Finding the pressure that gives ReB2 (P6_3/mmc) a chosen volume per atom

At which pressure does the volume per atom of ReB2 (P6_3/mmc) reach 9.06 Å³, within 0.01 Å³? This is answered by calculations with PET-OMat-S in UPET 0.3.1. Within this protocol, a run can be made at each of 0, 2, 4 and 8 GPa, and at no setting outside this list.

Run 1 is made at 8 GPa. It gives 8.96 Å³. Because pressure lowers the volume per atom, a result that is too low tells us which side to search next. The protocol takes 2 GPa and obtains 9.11 Å³. A linear estimate from the last two points puts the target near 4.0 GPa, so the run is made at 4 GPa, the closest setting available, and gives 9.06 Å³. That is within the tolerance, and no further run is needed.